We want to find the share of N replaced by P at which WN2 (P-6m2) attains a bulk modulus of 265 GPa, to within 10 GPa. This is done with a series of calculations using r2SCAN in the unnamed code. For this question we are restricted to runs at 0, 25, 50, 75 and 100 %.

The first run, at 75 %, gives 196 GPa. So far the value is below the target. To learn which way to go, we make a second run at 100 %, and it returns 160 GPa. If the last two results are joined by a straight line, the target falls at about 27 %. The closest setting on offer is 25 %, which gives 298 GPa. A straight line through the last two runs reaches the target at about 43 %. The nearest available setting is 50 %, and there the result is 259 GPa. That is within the tolerance around the target of 265 GPa, which brings the search to an end.